Runs with PBE in VASP are to find the biaxial strain in the (010) plane at which the density of TaNbN2 (C2) is 10.716 g/cm³, within 0.010 g/cm³. Runs are possible only at -1, -0.5, 0, +0.5 and +1 %.

Beginning at 0 %: 10.854 g/cm³. The value is too high. Since stretching a crystal usually lowers its density, the next setting is +0.5 %, which gives 10.784 g/cm³.

The last two points, joined by a straight line, give about +0.99 %. Closest available is +1 %, giving 10.714 g/cm³. This lies within tolerance. No further runs are needed.